We look for the biaxial strain in the (001) plane at which PtSi (Pnma) has a mean nearest-neighbour distance of 2.417 Å, within 0.001 Å. The runs use PBEsol in the unnamed code. The calculations are restricted to the settings -2, -1, 0, +1 and +2 %.

The search begins at +2 %, where the value is 2.426 Å. The last result is too high, and stretching a crystal usually moves its atoms apart. Accordingly, 0 % is tried next. It yields 2.421 Å.

A straight line through the last two runs reaches the target at about -1.6 %. The nearest available setting is -2 %, which gives 2.412 Å. A line through the last two points meets the target at about -0.9 %. The run at -1 %, the nearest setting, yields 2.417 Å. The deviation from the target 2.417 Å is within the tolerance. The search ends here.